Adjusting strain along [110] under uniaxial stress to reach a target volume per atom in ZnO (zinc blende)

For ZnO (zinc blende), the strain along [110] under uniaxial stress is sought at which the volume per atom equals 11.817 Å³ to within 0.008 Å³. The calculations employ PBEsol and were run in VASP. Only the settings -2.4, -1.2, 0, +1.2 and +2.4 % are open to calculation in the present work.

The initial run was made at -2.4 % and produced 11.760 Å³. It is established that stretching a crystal usually gives it more volume. Given that the value so far is too low, the next setting to examine is 0 %, and its result is 11.841 Å³. A straight line through the last two runs reaches the target at about -0.7 %. The nearest available setting is -1.2 %, which gave 11.803 Å³. No setting meets the tolerance. The neighbouring settings -1.2 % and 0 % give results on either side of the target of 11.817 Å³, but neither lies close enough to it. The closer of the two is -1.2 %, at 11.803 Å³. Linear interpolation between the two results places the target at approximately -0.8 %.